The question for this part of the work was at what strain along [001] under uniaxial stress the basal-plane product of resistivity and mean free path of Al (fcc) comes to 5.131 ×10⁻¹⁶ Ω m², within 0.006 ×10⁻¹⁶ Ω m². We answered it with PBEsol calculations in the unnamed code. Only the settings -2, -1, +1 and +2 % were available for runs, and no values between them have been computed.

Our starting point was −2 %, where the calculation gave 5.008 ×10⁻¹⁶ Ω m². After the first run, made at an extreme of the range, came out too low, the direction of the search was fixed, and the following run at −1 % produced 5.036 ×10⁻¹⁶ Ω m². A linear estimate from the latest two points places the target at roughly +2.4 %, and the run at the nearest setting, +2 %, returned 5.134 ×10⁻¹⁶ Ω m². The result matches the target of 5.131 ×10⁻¹⁶ Ω m² within the tolerance, and with three runs made the search was finished.